**Search over biaxial strain in the (100) plane for a target mean nearest-neighbour distance in Li3PO4 (Pmn2_1)**

Goal: a mean nearest-neighbour distance of 1.6932 Å (within 0.0006 Å) for Li3PO4 (Pmn2_1), reached by changing the biaxial strain in the (100) plane. Calculations were done with PET-MAD-S 1.6 in UPET. The possible settings were -1.5, -0.75, 0, +0.75 and +1.5 %, and runs were restricted to these.

We started at 0 %, which gave 1.6868 Å.

Because stretching a crystal usually moves its atoms apart and the last result was too low, the next setting followed directly: +1.5 %. Its run gave 1.6932 Å. It lay within the tolerance, and the search stopped there.